Sought: a crystal among 8 crystals that contain aluminium whose degree of spin polarisation near the Fermi level is 58.8 %, within 2.0 %. The degree of spin polarisation near the Fermi level is obtained with PBE in FLEUR MaX-R8.1, for one candidate at a time. Prior to these calculations, all structures were relaxed with LDA.

For all candidates, the mean atomic mass is known beforehand. The values are listed below.

```
candidate          mean atomic mass (u)
AlCo2Mo (Heusler)                    60
MnAl (CsCl type)                     41
PrAlGe (I4_1md)                      80
Mn2Al2GePb (P4mm)                    74
SmAlGe (I4_1md)                      83
MnCrAl2 (Heusler)                    40
MnAl2Ni (P4/mmm)                     42
Mn2Al2SnPb (P4mm)                    82
```

Among crystals that contain aluminium, a higher mean atomic mass has mostly been found together with a higher degree of spin polarisation near the Fermi level in earlier results, and the selection was guided accordingly.

For the first candidate, AlCo2Mo, a value of 31.7 % is found. With the result too low, Mn2Al2SnPb is taken next, as its mean atomic mass of 82 u is higher. It gives 58.6 %. Mn2Al2SnPb gives 58.6 % and thus meets the target of 58.8 %, after two runs in total.